Using GPAW with r2SCAN, I searched for the pressure at which the minimum direct gap of MgS (rock salt) comes to 5.3 eV, within 0.1 eV. For this check, the available settings are 0, 3, 6, 9 and 12 GPa, so the answer has to come from one of those.

First run at 0 GPa: 4.6 eV.

The value from the first run is too low, and that run used the end setting of the range. So the only settings worth trying are on the opposite side. With 6 GPa the result is 5.2 eV.

Close enough to the target of 5.3 eV. Done after two runs.